## Screening films that contain barium by ionisation energy

Here we go through 11 films that contain barium, calculating the ionisation energy of one at a time with PBEsol in Quantum ESPRESSO, until one reaches 5.807 eV within 0.100 eV. For each candidate the band gap is already known from earlier calculations:

\begin{tabular}{lrrr}
\hline
candidate & crystal structure & film & band gap (eV) \\
\hline
BaSrI2F2(11-20) & R-3m & 4.3 Å & 3.6 \\
BaS(110) & rock salt & 6.8 Å & 1.2 \\
BaCa2As2(100) & Cmc2\_1 & 4.6 Å & 0.8 \\
Ba2Sr2P2O(100) & I4/mmm & 4.8 Å & 0.8 \\
BaSrPI(11-20) & R3m & 9.2 Å & 1.3 \\
Ba2LaTaO6(010) & C2/m & 12.1 Å & 2.5 \\
Ba2PbO4(001) & I4/mmm & 19.9 Å & 1.4 \\
Ba2SO(11-20) & R-3m & 6.2 Å & 1.6 \\
BaZnSO(100) & Cmcm & 3.9 Å & 2.6 \\
BaCaF4(11-20) & R-3m & 10.3 Å & 5.5 \\
BaSrTiSnO6(100) & I-4 & 5.7 Å & 3.0 \\
\hline
\end{tabular}

Earlier work on films that contain barium shows that their ionisation energies mostly grow with their band gaps, so the band gap of a candidate is a fair guide to its ionisation energy.

For BaS(110), the first candidate, the ionisation energy is 3.509 eV. We need a higher value, so we choose BaSrI2F2(11-20) with its larger band gap of 3.6 eV. It gives 5.761 eV. This crystal meets the target of 5.807 eV, so the search stops after two runs.